# Finding the pressure that gives LaS (rock salt) the wanted Fermi velocity

For LaS (rock salt), I'm looking for the pressure that gives a Fermi velocity of 7.03 ×10⁵ m/s ± 0.01 ×10⁵ m/s, using PBE in SIESTA. The settings we could run are 0, 1, 2 and 3 GPa. Nothing in between was computed.

The first calculation, at 3 GPa, gives 7.21 ×10⁵ m/s. First run: an extreme setting, and the value is too high. There is nothing further out in that direction, so the search moves the other way. 2 GPa gives 7.12 ×10⁵ m/s. A linear estimate gives about 1.0 GPa. The closest available setting is 1 GPa, with 7.03 ×10⁵ m/s. Good enough. The search ends here, after three runs in total.